The aim is to find, among 8 crystals of space group P3m1, a crystal whose effective hole mass is 0.27 mₑ within 0.01 mₑ. Each candidate is calculated in turn with MS2 in GPAW 26.7.0. The crystal structures had been relaxed beforehand with a different method, PBE. The band gap of each candidate is known from earlier calculations. The values are listed below.

| candidate | band gap (eV) |
|---|---|
| MgZnCdS3 | 2.1 |
| Zn2SeS | 1.7 |
| MgZnCdSe3 | 1.4 |
| MgZnCdTe3 | 1.2 |
| Mg3Zn2CdS6 | 2.3 |
| Mg3Zn2CdSe6 | 1.6 |
| Mg5HgTe4Se2 | 1.0 |
| Mg3Zn2CdTe6 | 1.4 |

Earlier results are available for crystals of space group P3m1. They show that the effective hole mass mostly rises with the band gap, so a larger band gap points to a larger effective hole mass. This guides the selection.

The first candidate is Mg3Zn2CdS6, with an effective hole mass of 0.67 mₑ. This result is too high, so the next candidate should have a smaller band gap. It is Mg5HgTe4Se2, with a band gap of 1.0 eV, and gives 0.28 mₑ. The crystal therefore meets the target. No further candidates were examined.